## Finding the share of Sn replaced by Zr that gives Sn3PbO8 (Cmmm) a desired band gap

We want to find the share of Sn replaced by Zr at which Sn3PbO8 (Cmmm) has a band gap of 1.347 eV, to within 0.020 eV, using PBE calculations in SIESTA 5.4.2. Before these calculations, all structures were relaxed with PBEsol. Calculations are available only at the following settings: 0, 33.3, 66.7 and 100 %.

Starting at 33.3 %, the result is 0.970 eV. Being below the target, this result calls for a second run to find the trend. At 66.7 % we obtain 1.299 eV. Continuing in the same direction to 100 % gives 1.354 eV, as the previous step had not gone far enough. With that, the target is met within the tolerance, and the search ends. For reference, an interpolation between the runs gives about 95.8 % for exactly 1.347 eV.